# Screening crystals of four elements for a specified transverse speed of sound

The target is a transverse speed of sound of 2.12 km/s, within 0.10 km/s, among 15 crystals of four elements. Calculations with MACE-MPA-0 in MACE 0.3.16 were done for one candidate at a time. For each of the candidates, the mean nearest-neighbour distance is known from previous calculations. These values are given below.

```
candidate      structure  mean nearest-neighbour distance (Å)
Ta3Co5Rh2Ru2        Pmm2                                2.649
AlGa2InSb4            P1                                2.701
Hf4TiCN4             R3m                                2.238
Na10In2Se3S5          P1                                2.682
CdPbTeSe             R3m                                3.013
GaIn2Cu3O6          C2/m                                1.928
Al2Ga2SbAs3           Pm                                2.502
CaLi4ZnSn2          R-3m                                2.803
BaSr2Hf3O9          Cmmm                                2.241
ZrTiVN3             P3m1                                2.135
Ta2VSiC2            I4mm                                2.192
NaCu4SO3            P3m1                                2.026
Zn2Al3InO8          R-3m                                1.969
AlInCO            P6_3mc                                2.008
ZnSiSbAs      I2_12_12_1                                2.494
```

Previous results indicate that, for crystals of four elements, those with a larger mean nearest-neighbour distance tend to have a lower transverse speed of sound. I used this to select the candidates.

I began with ZrTiVN3, which gives 4.29 km/s.

The value is above the target, so the next candidate has a larger mean nearest-neighbour distance. This is CdPbTeSe (3.013 Å), which gives 1.42 km/s.

The last two results give a linear estimate of about 2.799 Å for the mean nearest-neighbour distance. Among those left, CaLi4ZnSn2 comes nearest at 2.803 Å, and its result is 1.62 km/s.

A linear estimate based on the last two results suggests a mean nearest-neighbour distance of about 2.278 Å. Of the remaining crystals, BaSr2Hf3O9 (2.241 Å) lies nearest to this, and its result is 3.57 km/s.

Based on a straight line through the last two results, the mean nearest-neighbour distance needed is about 2.659 Å. The closest remaining candidate is Ta3Co5Rh2Ru2 (2.649 Å), giving 3.09 km/s.

As this is too high, a crystal with a larger mean nearest-neighbour distance was needed, and AlGa2InSb4, at 2.701 Å, gives 2.13 km/s.

Since this is within the tolerance, the search ended here with the crystal that was being looked for, having needed six runs.